Here we search among crystals. There are 12 crystals of space group Pm that contain nitrogen to choose from. We want a minimum direct gap of 1.510 eV (within 0.100 eV). Each calculation uses VASP with mBJ and covers one candidate. The crystal structures were relaxed beforehand, with PBE.

We already know the mean atomic mass for every candidate. Here it is:

| candidate | mean atomic mass (u) |
|---|---|
| YAlGa2N4 | 38.92 |
| Si2Ge3SnN8 | 36.06 |
| Ga3In4BN8 | 49.46 |
| ScAlGa2N4 | 33.43 |
| Al2InBN4 | 29.45 |
| ZrSi2Ge3N8 | 34.10 |
| In3BN4 | 51.41 |
| ScAl2GaN4 | 28.08 |
| AlGa3In2N6 | 45.82 |
| ScGa3In4N8 | 51.59 |
| Si5GeN8 | 23.22 |
| ZrSi4GeN8 | 27.73 |

We can use a trend seen in crystals of space group Pm that contain nitrogen. Those with a higher mean atomic mass mostly have a smaller minimum direct gap. Our first calculation is for Al2InBN4. It gives 2.877 eV. Since the value exceeds the target, the next candidate should have a higher mean atomic mass. This is YAlGa2N4, at 38.92 u, which yields 3.003 eV. The value for YAlGa2N4 went the wrong way. A rule of thumb is only a tendency. Clearly the mean atomic mass is not the whole story. We keep searching. Since the value exceeds the target, the next candidate should have a higher mean atomic mass. This is Ga3In4BN8, at 49.46 u, which yields 1.275 eV. Draw a straight line through the last two results. It puts the target at a mean atomic mass of about 48.03 u. Of the candidates left, AlGa3In2N6 comes nearest, at 45.82 u. It gives 1.524 eV. This crystal meets the target, 1.510 eV, and we stop after four runs.